Finding the number of layers that gives SnO (P4/nmm) a chosen band gap

We look for the number of layers at which the band gap of SnO (P4/nmm) reaches 0.440 eV within 0.080 eV, and answer this with LDA calculations in CP2K 2026.2. The calculations start from crystal structures relaxed with r2SCAN+rVV10. Calculations are possible at 1, 2, 3 and 4 layers and at no intermediate or further settings.

At 4 layers, the first run yields 0.243 eV.

A first result below the target at the outermost setting leaves only one direction open. The search therefore turns to 2 layers and finds 0.981 eV.

With the target between the values at 2 layers and 4 layers, we choose 3 layers in between and get 0.437 eV.

This lies within the tolerance of the target, so the search ends.